# Target lattice parameter c of Ga2BP3 (Imm2): scan over pressure

The question was at which pressure the lattice parameter c of Ga2BP3 (Imm2) would come to 4.99 Å, with a tolerance of 0.01 Å. Calculations with PET-MAD-S 1.6 in UPET 0.3.1 were used to answer it. Runs could be carried out only at 0, 5, 10 and 20 GPa.

A first run was made at 10 GPa. It gave 5.08 Å.

So far the value had been too high. It is established that pressure usually shortens the lattice parameters, so 20 GPa was chosen for the next run, and it gave 4.99 Å.

This was within the tolerance, and the search ended there.